Among 13 crystals that contain nitrogen, one with a density of 5.667 g/cm³ (tolerance 0.300 g/cm³) is sought. Each candidate is calculated in turn with PET-OMat-S in UPET 0.3.1. Each candidate's mean atomic mass is known beforehand and given below.

```
candidate,structure,mean atomic mass (u)
ScBN2,R-3m,20.9
ZrV2N3,P-3m1,39.2
VWN2,Pmm2,65.7
Nb4VC2N3,Cm,48.9
Al5AsP3N,Cm,31.7
Sc7AlN8,R-3m,28.4
Hf4BS2N,P-3m1,100.4
Y2AlN3,R3,41.1
Mg6Zn2GaN,P4/mmm,36.0
CrMoN2,P4/mmm,44.0
ZrNF,half-Heusler,41.4
Al3Ga3As2N4,P3m1,41.3
Hf3Ge3N8,Pm,61.8
```

For crystals that contain nitrogen, earlier results link a higher mean atomic mass mostly to a higher density. The next candidate is picked accordingly.

First: Hf3Ge3N8, giving 6.952 g/cm³.

Too high, hence Nb4VC2N3, with mean atomic mass 48.9 u, which is lower. It gives 7.481 g/cm³.

The result for Nb4VC2N3 moved away from the target, against the rule of thumb, so mean atomic mass is not all that counts. The search continues. To come down, the search turns to a lower mean atomic mass: Mg6Zn2GaN (mean atomic mass 36.0 u) yields 2.883 g/cm³.

Linear estimate from the last two results: mean atomic mass about 43.8 u. Closest remaining: CrMoN2 at 44.0 u, result 7.716 g/cm³.

A straight line through the last two results puts the target at a mean atomic mass of about 40.6 u. Nearest among those left is Y2AlN3 (41.1 u), which gives 4.448 g/cm³.

The result is too low. ZrNF, with the higher mean atomic mass of 41.4 u, follows and gives 5.847 g/cm³.

This matches 5.667 g/cm³ within the tolerance, so this crystal is the one looked for.